I looked for a crystal among 9 crystals that contain hydrogen with an effective electron mass of 0.445 mₑ within 0.008 mₑ, calculating one candidate at a time with LDA in SIESTA. The band gap for each candidate, from earlier calculations:

| candidate | band gap (eV) |
|---|---|
| Mg3SbH3 (Pm-3m) | 1.27 |
| Mg3AsH3 (Pm-3m) | 1.80 |
| Na2HI (P4/mmm) | 2.71 |
| MgAgHBr2 (Pmmm) | 2.01 |
| Na4H3I (Pm-3m) | 2.76 |
| LiHS (Pmc2_1) | 3.01 |
| BaLiH3 (cubic perovskite) | 2.01 |
| Mg3PH3 (Pm-3m) | 2.11 |
| KHF2 (I4/mcm) | 7.26 |

Earlier results for crystals that contain hydrogen point to a rule that holds for most of them: a larger band gap goes with a larger effective electron mass. The candidates were picked on that basis.

The search begins with Mg3PH3, whose effective electron mass is 0.269 mₑ. The value is too low, so a larger band gap is needed. LiHS, at 3.01 eV, gives 0.442 mₑ. This is the crystal I was looking for, so the search ends here.